At what pressure does the band gap of MgH2 (rutile) come to 5.66 eV, give or take 0.01 eV? This search answers the question with PBE0 calculations run in VASP 6.6.1. Before these calculations, all structures were relaxed with a different method, PBE. Runs are available at 0, 4, 8 and 16 GPa and at no other settings.

The search opens with a run at 16 GPa, which gives 5.70 eV. With the first run at a limit of the range and its value too high, the remaining choices all lie on one side. The run at 8 GPa yields 5.69 eV.

The result moved the right way but is still short of the target, so we go on to 4 GPa, which gives 5.67 eV. With this result inside the tolerance, we stop after three runs.